## Share of Te replaced by S required for a target lattice parameter c in Bi2Sb2Te3Se3 (Cm)

The share of Te replaced by S that brings the lattice parameter c of Bi2Sb2Te3Se3 (Cm) to 7.2688 Å ± 0.0200 Å is sought, using PBE+D3(BJ) in VASP 6.6.1. The answer must come from runs at 0, 33.3, 66.7 and 100 %, since these are the only settings that can be computed.

Run 1 is at 100 %: 6.9520 Å. The opening run at the end of the available range fell short of the target. With one side excluded, 33.3 % is tried next. It gives 7.1183 Å. Right direction, too short a step. At 0 % the result is 7.2820 Å. The result lies within the tolerance, and no further runs are needed. Exactly 7.2688 Å corresponds to roughly 2.7 %, by interpolation between the runs.